## Finding a crystal with the right density among crystals of space group P-6m2

Let's find a crystal among 12 crystals of space group P-6m2 whose density is 5.65 g/cm³, within 0.20 g/cm³. We run VASP 6.6.1 with PBE on one candidate at a time. To guide the choice we have the mean atomic mass for all candidates, as listed here.

| candidate | mean atomic mass (u) |
|---|---|
| Co2CuAg | 72.32 |
| Fe3W3Sn2 | 119.56 |
| Fe2TeS | 67.84 |
| SiCO4 | 17.35 |
| MoSnBr2N2 | 67.08 |
| ZrTiSi2 | 48.82 |
| Cr3Co3Ge2 | 59.76 |
| Y2MnCoO6 | 38.77 |
| Mo2PN | 59.22 |
| CaCdAsCl | 65.72 |
| KZn4SbO3 | 52.26 |
| Y2GaInO6 | 45.83 |

To choose the next candidate, we lean on earlier results for crystals of space group P-6m2, which show that those with a higher mean atomic mass mostly have a higher density.

We start with Cr3Co3Ge2, and its density comes out as 8.51 g/cm³. Too high. Y2MnCoO6, whose mean atomic mass is 38.77 u, is lower in mean atomic mass and gives 5.16 g/cm³. Linearly, the last two results point to a mean atomic mass near 41.84 u. The closest candidate still open is Y2GaInO6 at 45.83 u, which gives 5.58 g/cm³. So this crystal is the one we wanted, and we are done.